Matching a wanted density within crystals that contain vanadium: a computational search

This search covers 10 crystals that contain vanadium and targets a density of 6.2 g/cm³ within 0.2 g/cm³. The density is calculated for each candidate in turn, with PBE in the unnamed plane-wave code. The mean atomic mass is already known for each candidate and is listed below.

| candidate | structure | mean atomic mass (u) |
|---|---|---|
| TaVC2 | P3m1 | 64.0 |
| TiVZn6 | P4/mmm | 61.4 |
| LiLaVO4 | P4/nmm | 37.3 |
| TiVMn2O6 | R3 | 30.5 |
| TaVN2 | Pmm2 | 65.0 |
| VAl2Ge | P4/mmm | 44.4 |
| GdV2BiO8 | I-4m2 | 49.7 |
| V2MnFe | P4/mmm | 53.2 |
| VSi2 | Fddd | 35.7 |
| VGe2SbO6 | Amm2 | 41.4 |

Since earlier results for crystals that contain vanadium mostly pair a higher mean atomic mass with a higher density, we choose candidates accordingly. Our first calculation, for VAl2Ge, yields 4.9 g/cm³. Since the value falls short, we try V2MnFe, whose mean atomic mass is higher at 53.2 u. It gives 7.5 g/cm³. Fitting a straight line to the last two results gives a mean atomic mass near 48.8 u. Running GdV2BiO8, at 49.7 u, yields 5.7 g/cm³. We stop the search after three runs. Our results indicate a mean atomic mass in the range from 49.7 u to 53.2 u for the wanted crystal, aiming at 6.2 g/cm³. None of the candidates not yet tried falls within this window. GdV2BiO8's result, 5.7 g/cm³, came closest.